Runs with r2SCAN+rVV10 in VASP are used to locate the biaxial strain in the (001) plane at which the mean nearest-neighbour distance of Sc2AlN3 (Immm) equals 2.118 Å, within 0.002 Å. Only the following settings are open for runs: -3, -1.5, 0, +1.5 and +3 %.

The first calculation, at 0 %, yields 2.129 Å. Current value: too high. Since stretching a crystal usually moves its atoms apart, the next setting is -3 %. Result: 2.107 Å. A linear estimate gives about -1.5 %. Run at -1.5 %, nearest possible: 2.117 Å. The target was 2.118 Å, and this result is within tolerance. Done.